**The biaxial strain in the (001) plane at which ScInSiGeO7 (P1) reaches a target in-plane stress**

The aim was to find the biaxial strain in the (001) plane that brings the in-plane stress of ScInSiGeO7 (P1) to -1.09 GPa, within 0.20 GPa. The calculations used PET-OMat-S+D3(BJ) in UPET. The calculations are limited to -1, -0.5, +0.5 and +1 %.

The initial run at -1 % resulted in -2.27 GPa. So far the result is too low. It is known that more stretching needs more tensile stress. The search therefore moves to -0.5 %. There the value is -1.12 GPa. This meets the tolerance. In total, the search required two runs.